Picking one of the crystals of space group R-3m by its entropy at 298 K

Among 9 crystals of space group R-3m, we looked for one with an entropy at 298 K of 10 J/(K·mol of atoms), within 1 J/(K·mol of atoms). The entropy at 298 K was calculated with PET-OMAD-S in UPET 0.3.1, candidate by candidate. The table shows the volume per atom of the candidates, as found in earlier calculations.

\begin{tabular}{lr}
\hline
candidate & volume per atom (Å³) \\
\hline
NaScO2 & 11.61 \\
Ti2NbB6 & 8.61 \\
TlSbTe2 & 32.21 \\
Ba2PCl & 34.19 \\
NaInO2 & 12.48 \\
Lu2ZrB6 & 10.44 \\
Lu2YB6 & 11.16 \\
K4ZnP2 & 33.16 \\
NaInS2 & 20.77 \\
\hline
\end{tabular}

We relied on a trend seen in crystals of space group R-3m. Where the volume per atom was larger, the entropy at 298 K was mostly higher too. The next candidate was picked on that basis.

NaScO2 was calculated first. The entropy at 298 K was 18 J/(K·mol of atoms). This was too high. We picked Ti2NbB6, with a smaller volume per atom of 8.61 Å³. The result was 10 J/(K·mol of atoms). The crystal matched the target. We stopped here.